Target density of CdHgS2 (P3m1) and the biaxial strain in the (10-10) plane that yields it

The aim is to find the biaxial strain in the (10-10) plane that brings the density of CdHgS2 (P3m1) to 6.283 g/cm³, within 0.010 g/cm³. We answer this with PBEsol in VASP 6.6.1. The available settings are limited to -3.6, -2.4, -1.2 and 0 %.

A first run at 0 % gives a value of 6.220 g/cm³. We know that stretching a crystal usually lowers its density. As the present value is too low, the search continues with -2.4 % and obtains 6.353 g/cm³.

From a straight line through the two most recent runs, the target lies at roughly -1.1 %. At -1.2 %, the closest available setting, we find 6.285 g/cm³. At -1.2 %, the value of 6.285 g/cm³ lies within the tolerance, so the search stops here after three runs.